This section asks what biaxial strain in the (001) plane brings the band gap of CdCu2SnO4 (C2/m) to 0.53 eV. A tolerance of 0.01 eV applies, and the calculations use PBEsol+U in VASP 6.6.1. The accessible settings are limited to -2, -1, 0, +1 and +2 %.

A first run at 0 % gives 0.47 eV.

The target lies above this value. A second run at −1 % is needed to see which way the value moves. It returns 0.53 eV. This result is within the tolerance. No further run is needed.